**Matching a required volume per atom within crystals of space group Amm2**

Of 15 crystals of space group Amm2, which reaches a volume per atom of 14.073 Å³, within 0.500 Å³? Calculations with MACE-MPA-0 in MACE answer this, one candidate at a time. Each candidate is listed with its known mean atomic mass:

```
candidate	mean atomic mass (u)
Ni5CuBi2	97
Ag5PS4I2	79
Cd2Pb4TeSe4S	127
Ti2SnPbO6	52
VCr3B3C	31
Nb2Mo2Si5Ge3	61
ScZr2Ru3P3	69
MnWSi2	74
Zr2HfAl3Ni3	69
BaZr3Pb2O9	65
HfTiPb2O6	74
TiTaNb2Ru4	102
Ga2CoAg	77
Mn3Au3Sn2	124
KYHf2O6	58
```

Within crystals of space group Amm2, earlier results show mean atomic mass and volume per atom mostly rising together, a higher mean atomic mass with a larger volume per atom. This guides the search.

1. First candidate: Ag5PS4I2. Its volume per atom comes out as 25.717 Å³.
2. Too high. Next is a crystal with a lower mean atomic mass: VCr3B3C, at 31 u. It gives 8.180 Å³.
3. Following a linear estimate, the target should lie at a mean atomic mass of about 47 u. No remaining crystal is closer to this than Ti2SnPbO6, at 52 u. Its result is 13.294 Å³.
4. The last two results, joined by a straight line, suggest a mean atomic mass of about 55 u. The nearest candidate still available is KYHf2O6 at 58 u. It gives 14.041 Å³.

That is close enough to the target, and this crystal is the one looked for.